### Finding the strain along [001] under uniaxial stress that gives Ta2WMo3C6 (Cm) a target mean nearest-neighbour distance

At which strain along [001] under uniaxial stress does Ta2WMo3C6 (Cm) attain a mean nearest-neighbour distance of 2.1352 Å, within 0.0010 Å? PBE calculations in VASP address this. Within this study, simulations are restricted to 0, +1.5, +3 and +4.5 %.

The first run, at 0 %, gives 2.1576 Å. Here the first setting, taken from one end of the range, gave too high a result. Consequently, the search moves to +3 %, which gives 2.1412 Å. The linear estimate from the last two runs is about +4.1 %. At +4.5 %, nearest to it, the result is 2.1356 Å. The result agrees with the target of 2.1352 Å within the tolerance, and the search is complete.